I looked for a crystal among 11 bismuth-doped crystals with a substitution energy of 2.50 eV within 0.10 eV, calculating one candidate at a time with SevenNet-0 in SevenNet 0.13.0.

The change in volume per atom for each candidate, from earlier calculations:

```json
[
  {"candidate": "SnSe", "crystal structure": "rock salt", "defect": "Bi-doped, cell of 32 atoms", "change in volume (%)": 0.645},
  {"candidate": "Mg4ZnHgSe2S4", "crystal structure": "Cm", "defect": "Bi-doped, cell of 24 atoms", "change in volume (%)": 4.326},
  {"candidate": "SnSeS", "crystal structure": "Imma", "defect": "Bi-doped, cell of 24 atoms", "change in volume (%)": 2.848},
  {"candidate": "Ge2Sn3", "crystal structure": "R-3m", "defect": "Bi-doped, cell of 30 atoms", "change in volume (%)": 2.328},
  {"candidate": "GaP", "crystal structure": "zinc blende", "defect": "Bi-doped, cell of 32 atoms", "change in volume (%)": 2.057},
  {"candidate": "Na5Li3", "crystal structure": "Im-3m", "defect": "Bi-doped, cell of 32 atoms", "change in volume (%)": -1.869},
  {"candidate": "TaNbCN", "crystal structure": "Amm2", "defect": "Bi-doped, cell of 24 atoms", "change in volume (%)": 4.628},
  {"candidate": "CaCu2O3", "crystal structure": "Pmmn", "defect": "Bi-doped, cell of 48 atoms", "change in volume (%)": 2.348},
  {"candidate": "RhSn2", "crystal structure": "I4/mcm", "defect": "Bi-doped, cell of 24 atoms", "change in volume (%)": 0.986},
  {"candidate": "Ir5Sn7", "crystal structure": "I4mm", "defect": "Bi-doped, cell of 36 atoms", "change in volume (%)": 0.526},
  {"candidate": "Si3Ge2SnC2", "crystal structure": "P3m1", "defect": "Bi-doped, cell of 32 atoms", "change in volume (%)": 3.785}
]
```

In earlier results for bismuth-doped crystals, the substitution energy was mostly higher where the change in volume per atom was larger. I took this as the guide for the search.

Bi-doped GaP comes first. The calculation gives 1.23 eV.

The result is below the target, so I took Bi-doped Si3Ge2SnC2, with a larger change in volume per atom of 3.785 %. It gives 0.70 eV.

Against the rule of thumb, Bi-doped Si3Ge2SnC2 moved the value away from the target. The change in volume per atom evidently does not decide alone. I continued from there. Since the value is too low, the next choice is Bi-doped TaNbCN, whose change in volume per atom is larger at 4.628 %. The result is 5.97 eV.

The last two results give a linear estimate of about 4.073 % for the change in volume per atom. Among the remaining candidates, Bi-doped Mg4ZnHgSe2S4 is nearest at 4.326 %. It gives 2.51 eV.

This crystal is the one being sought, so the search ends after four runs.